Searching crystals of space group Cm for a target effective hole mass

The task is to find, among 9 crystals of space group Cm, a crystal with an effective hole mass of 0.11 mₑ, to within 0.02 mₑ, calculating one candidate at a time with GLLB-SC in GPAW 26.7.0. Before any of this, the structures had been relaxed with a different method, PBEsol.

Each candidate's band gap is already known from earlier calculations, and the table below lists them:

| candidate | band gap (eV) |
|---|---|
| Al7Ga2As6P3 | 2.44 |
| Ga5AsP4 | 2.36 |
| Si3Ge3Sn2 | 0.40 |
| GaIn4AsP4 | 1.16 |
| Si5SnC6 | 1.88 |
| Si5PbC6 | 1.52 |
| Zn2Cd2SeS3 | 2.30 |
| Zn3CdTe4 | 1.75 |
| Si5GeC6 | 2.48 |

We lean on earlier results for crystals of space group Cm here, which show that those with a larger band gap mostly also have a larger effective hole mass.

The first calculation is for Ga5AsP4, and the result is 0.22 mₑ.

The result is too high, so a crystal with a smaller band gap comes next: Si5SnC6, with a band gap of 1.88 eV. It gives 0.55 mₑ.

Contrary to the rule of thumb, Si5SnC6 ends up further from the target. Clearly more than the band gap matters, but the search continues. We're above the target, so we pick Si3Ge3Sn2, whose band gap of 0.40 eV is smaller. That gives 0.11 mₑ.

That matches the target of 0.11 mₑ, so this is the crystal the search was after.